### Finding the pressure that gives CdHgS2 (P3m1) a chosen density

I tried to determine the pressure at which CdHgS2 (P3m1) reaches a density of 6.64 g/cm³, allowing a deviation of 0.03 g/cm³. All runs were done with Stillinger-Weber in LAMMPS. Only 0, 2, 4 and 6 GPa could be used as settings in my runs.

I started at 0 GPa and got 6.27 g/cm³.

Because pressure raises the density, and my value was too low, I tried 4 GPa next and obtained 6.63 g/cm³. Since this lies within the tolerance, I took it as the final result and stopped.